## Selecting among crystals with the fluorite structure that contain oxygen by lattice parameter a

Here the aim is to find, among 10 crystals with the fluorite structure that contain oxygen, one with a lattice parameter a of 5.3530 Å, within 0.0300 Å. The calculations use PBEsol in VASP and cover one candidate at a time.

The table below lists the mean atomic mass of each candidate. These values are already known.

\begin{tabular}{lr}
\hline
candidate & mean atomic mass (u) \\
\hline
HfO2 & 70.2 \\
CdO2 & 48.1 \\
LiO2 & 13.0 \\
CuO2 & 31.8 \\
CO2 & 14.7 \\
AgO2 & 46.6 \\
ZrO2 & 41.1 \\
SnO2 & 50.2 \\
TiO2 & 26.6 \\
PbO2 & 79.7 \\
\hline
\end{tabular}

For crystals with the fluorite structure that contain oxygen, a higher mean atomic mass mostly goes with a larger lattice parameter a. The search uses this as a guide.

1. First, CuO2 is calculated. The result is 4.7688 Å.
2. Since this is too low, PbO2 is chosen next. Its mean atomic mass, 79.7 u, is higher. It gives 5.3321 Å.

The value is close enough to 5.3530 Å. This crystal is therefore the answer.